## Looking for the right density of states near the Fermi level among crystals that contain molybdenum

Which of 13 crystals that contain molybdenum has a density of states near the Fermi level of 0.435 states/eV per atom, within 0.020 states/eV per atom? Calculations with HISS+SOC in the unnamed plane-wave code, one candidate at a time, can find out.

The table below lists the volume per atom of each candidate, taken from earlier calculations.

```
candidate,structure,volume per atom (Å³)
HfTi2MoSi4,Pm,14.73
V3Mo,P4/mmm,13.53
W3MoN4,P-6m2,9.91
RhIrMo6,Pm-3,14.89
V3MoN4,P-6m2,8.57
TaAlMoC,P6_3mc,13.49
Ti3MoN4,P-6m2,9.48
VMo7,P4/mmm,15.03
TiMo7,P4/mmm,15.31
TaMoN,P4/nmm,12.08
WMoN2,P3m1,11.45
TaMo7,P4/mmm,15.62
Ta3MoN4,P-6m2,10.37
```

Earlier results for crystals that contain molybdenum show that those with a larger volume per atom mostly have a higher density of states near the Fermi level as well, which helps guide the choice.

Starting with TiMo7, the calculation gives 0.356 states/eV per atom.

To bring the value up, a crystal with a larger volume per atom is chosen: TaMo7, at 15.62 Å³. It gives 0.427 states/eV per atom.

This is the crystal the search was looking for, found after two runs.